At what pressure does the lattice parameter c of AlCdSbS4 (I-4) come to 10.34 Å, within 0.06 Å? This is answered by calculations with PBEsol, carried out in Quantum ESPRESSO. The settings covered by the runs are 0, 1.5, 3, 4.5 and 6 GPa. No other settings can be checked with this data.

The first run, at 0 GPa, gives 11.47 Å.

We know that pressure usually shortens the lattice parameters. With the value so far too high, the next run is placed at 1.5 GPa. It gives 11.15 Å.

From a straight line through the last two points, the target lies at about 5.3 GPa. The run at 6 GPa, which is closest to that, gives 10.34 Å.

Since this falls within the tolerance, the search is complete.

The runs described above are summarised in the table below, in the order in which they were performed.

| pressure (GPa) | c (Å) |
|---|---|
| 0 | 11.47 |
| 1.5 | 11.15 |
| 6 | 10.34 |